Out of 10 crystals that contain indium, which one has a maximum zone-centre phonon frequency without LO shift of 605 cm⁻¹ (within 20 cm⁻¹)? To find out, we calculated the maximum zone-centre phonon frequency without LO shift for the candidates one after the other, using PBEsol in VASP.

From earlier calculations we already know the volume per atom for every candidate. These values are shown here:

```
candidate  structure  volume per atom (Å³)
GaInSbAs        P4mm                25.218
Ga3InAs4        Amm2                24.090
TiInFeCo       F-43m                13.299
CuInS2         I-42d                20.778
In2Ge2O7       Fd-3m                10.584
YAl2InO6       P-3m1                11.299
GaIn2N3         Imm2                14.011
InAu2Sb         Pmmn                22.447
CsInO2      P6_3/mmc                16.707
Rb2InAgF6      Fm-3m                17.619
```

Earlier results for crystals that contain indium show that those with a larger volume per atom mostly have a lower maximum zone-centre phonon frequency without LO shift. We used this to guide which candidate to try. For YAl2InO6, our first candidate, we get a maximum zone-centre phonon frequency without LO shift of 800 cm⁻¹. This is too high, so next we tried a crystal with a larger volume per atom: CsInO2, whose volume per atom is 16.707 Å³. It gives 464 cm⁻¹. From a straight line through the last two results, the target lies at a volume per atom of about 14.438 Å³. The nearest candidate left is GaIn2N3, with 14.011 Å³, giving 614 cm⁻¹. This matches 605 cm⁻¹ within the tolerance, so the search is over.